The question is this. At which share of Si replaced by Ge does the mean nearest-neighbour distance of Si2N2O (Cmc2_1) reach 1.74 Å, within 0.01 Å? Calculations with SevenNet-l3i5 in SevenNet will answer it. The choice of setting is limited. A run can be made at 0, 25, 50, 75 and 100 % only.

We begin at 25 %. The result is 1.69 Å. The result lies too low. A single run cannot tell us the direction. A second run at 0 % gives 1.68 Å. This step took us in the wrong direction. A run at 50 %, on the other side, gives 1.71 Å.

The last two runs define a straight line. It meets the target at roughly 100 %. The closest setting available is 100 %, with a result of 1.80 Å. Drawing a straight line through the last two points, we expect the target near 67 %. The run at 75 %, the nearest setting, gives 1.74 Å. This is within the tolerance. No further run is needed.